Picking a crystal with a given mean nearest-neighbour distance from crystals that contain germanium

The question here is which of 12 crystals that contain germanium has a mean nearest-neighbour distance of 2.00 Å, within 0.03 Å. We calculate the mean nearest-neighbour distance for one candidate at a time with PBE in the unnamed plane-wave code. Known mean atomic mass of the candidates:

```
candidate           mean atomic mass (u)
Pt2SiGe (P2_1/m)                  122.72
GaInSiGeO7 (P1)                    36.11
Li2GeSe2S (Cc)                     46.09
Hg4GeSnSe8 (C2)                   116.10
Si3Ge4Sn (Fmm2)                    61.69
TaSiGe4Pb2 (P-42m)                114.24
CoNiCuGe2 (Pm)                     65.29
SiGe5 (Imm2)                       65.21
Ge3Sn (P2/m)                       84.15
SiGe3 (R3m)                        61.49
BaSiGe (R3m)                       79.35
SiGeO4 (Pmmm)                      27.45
```

In earlier results for crystals that contain germanium, the crystals with a larger mean nearest-neighbour distance were mostly the ones with a higher mean atomic mass, so we use the mean atomic mass to guide the search.

The first candidate is SiGe3, and its mean nearest-neighbour distance comes out as 2.44 Å.

That is too high. The next candidate, GaInSiGeO7, has a lower mean atomic mass (36.11 u) and gives 1.77 Å.

A linear estimate based on the last two results lands at a mean atomic mass of about 44.82 u. The nearest remaining candidate, Li2GeSe2S (46.09 u), gives 2.39 Å.

After three runs, the search ends without a hit. The results and the search rule point to a mean atomic mass between 36.11 u and 46.09 u for the crystal we are after, and no candidate left on the list sits there. Closest result: GaInSiGeO7, with 1.77 Å.